### Crystals that contain phosphorus: selection by minimum direct gap

This section searches 11 crystals that contain phosphorus for one with a minimum direct gap of 0.94 eV to within 0.07 eV, calculating the minimum direct gap of each candidate in turn with PBEsol in FLEUR. The calculations used structures previously relaxed with PBE.

Candidates and their known mean atomic mass:

| candidate | mean atomic mass (u) |
|---|---|
| K3P (P6_3/mmc) | 37 |
| Na3PSe4 (I-43m) | 52 |
| AlGaSbP (Pmm2) | 62 |
| GaAlP2 (R3m) | 40 |
| AlInSbP (Pmm2) | 74 |
| KScPBr (R3m) | 49 |
| Al2GaAs2P (P3m1) | 51 |
| LiBeP (P4/nmm) | 16 |
| RuP2 (Pnnm) | 54 |
| Na3P (P6_3/mmc) | 25 |
| B6P (R-3m) | 14 |

Earlier results for crystals that contain phosphorus show that those with a higher mean atomic mass mostly have a smaller minimum direct gap. This guides the choice of candidates.

1. The search begins with KScPBr, for which the calculated minimum direct gap is 2.10 eV.
2. Too high. Moving to a higher mean atomic mass, AlInSbP (74 u) is calculated next and gives 0.16 eV.
3. The straight line through the two latest results reaches the target near a mean atomic mass of 64 u. The nearest candidate left is AlGaSbP, at 62 u, which gives 0.28 eV.
4. Too low. Moving to a lower mean atomic mass, Al2GaAs2P (51 u) is calculated next and gives 1.19 eV.
5. Linear estimate from the last two points: target at a mean atomic mass of about 54 u. Closest remaining candidate: RuP2, at 54 u. Result: 0.94 eV.

This crystal satisfies the tolerance for the target value 0.94 eV, which ends the search after five runs.